## Finding the pressure that gives GeTe (R3m) a chosen minimum direct gap

The question is which pressure brings the minimum direct gap of GeTe (R3m) to 0.263 eV, within 0.010 eV. Runs with PBEsol in SIESTA are used to find it. The available runs cover the settings 0, 1, 2 and 4 GPa. No other setting can be run.

A first calculation is made at 0 GPa. It yields 0.559 eV. The first run was made at an extreme setting. Its result was too high. This left only the settings on one side as candidates. The next choice was 2 GPa, which gave 0.392 eV. Drawing a straight line through the last two points places the target near 3.5 GPa. At 4 GPa, the nearest setting, the result is 0.262 eV. The result meets the target of 0.263 eV within the tolerance. No further run is needed, and the search ends after three runs.